Finding the strain along [0001] under uniaxial stress that gives HgCdTe2 (R3m) a chosen volume per atom

Here the volume per atom of HgCdTe2 (R3m) should come out at 34.6 Å³, within 0.1 Å³. The unknown is the strain along [0001] under uniaxial stress. We search for it with PBEsol runs in VASP. Runs are only possible at 0, +1.5, +3 and +4.5 %.

Run one, at 0 %, returns 34.4 Å³.
So far the value is too low. Since stretching a crystal usually gives it more volume, the search moves to +1.5 %. The result is 34.6 Å³.
That lies within the tolerance. The search is complete after two runs.